Finding the thickness of a film with (11-20) faces that gives Mg2PBr (R3m) the wanted minimum direct gap

The aim here is to find the thickness of a film with (11-20) faces at which Mg2PBr (R3m) has a minimum direct gap of 1.01 eV, to within 0.06 eV, using PBE in GPAW. The calculations are limited to a fixed set of settings, namely 4.2, 8.5, 12.7 and 16.9 Å.

A first calculation at 8.5 Å yields 1.27 eV.
This is too high, and a single run does not show which way to go, so a second run follows at 4.2 Å. It gives 2.10 eV.
The last step went the wrong way, so the next run is at 12.7 Å, on the other side. It gives 1.03 eV.
Since this lies within the tolerance, no further runs are needed.